Share of In replaced by Sc required for a target density in GaInO3 (P6_3/mmc)

The question was at which share of In replaced by Sc the density of GaInO3 (P6_3/mmc) reached 4.926 g/cm³, within 0.090 g/cm³. It was answered with PBEsol calculations in the unnamed code. Runs were available for 0, 25, 50, 75 and 100 %, and only for these.

The first run, at 50 %, gave 5.820 g/cm³. Since the result was too high and a single run gave no direction, a second run followed at 25 %. The result was 6.258 g/cm³. The step had moved away from the target. The next run was therefore at 75 %, on the other side, and gave 5.393 g/cm³. A further step in the same direction, to 100 %, gave 4.932 g/cm³. This was within the tolerance, and the search ended after four runs.